Calculations with LDA in SIESTA are used to find the biaxial strain in the (110) plane at which the minimum optical phonon frequency of LiAlSi (half-Heusler) comes to 344.5 cm⁻¹, within 1.0 cm⁻¹. Only the settings -2, -1, 0, +1 and +2 % are available for runs.

The result of the first run, at +1 %, is 354.7 cm⁻¹. The value is too high, but one run alone does not show the direction. A run at +2 % follows and gives 344.3 cm⁻¹. This meets the target of 344.5 cm⁻¹ within the tolerance, and no further runs are needed. An interpolation between the runs places the exact value of 344.5 cm⁻¹ at about +1.98 %.